The goal is the share of P replaced by Sb that brings the lattice parameter b of In5As3P2 (C2) to 6.285 Å, with a tolerance of 0.010 Å. The runs use PBEsol in VASP. Only the settings 0, 25, 50, 75 and 100 % are available for runs.

The first run, at 50 %, gives 6.155 Å. This is too low, and one run does not show which way to move, so the second run goes to 0 %. It gives 6.022 Å. The last two runs, joined by a straight line, point to roughly 99 %. At 100 %, the nearest available setting, the result is 6.286 Å. The result matches the target of 6.285 Å within the tolerance, and the search stops after three runs.